Finding the strain along [100] under uniaxial stress that gives Nb2O5 (Cmmm) the band gap we want

At what strain along [100] under uniaxial stress does the band gap of Nb2O5 (Cmmm) reach 1.55 eV, to within 0.01 eV? In this example we answer that question with PBEsol calculations in Quantum ESPRESSO 7.5. You cannot pick any setting you like, though. A run can be carried out at -0.8, 0, +0.8 and +1.6 % only.

Starting at +0.8 %, we obtain 1.48 eV.
This is below the target. To see which way to move, we need a second run, so we try 0 % and get 1.51 eV.
A linear estimate from the last two runs points to about −1.07 %. The nearest setting we can use is −0.8 %, and it gives 1.55 eV.
That is close enough to the target of 1.55 eV, and we can stop.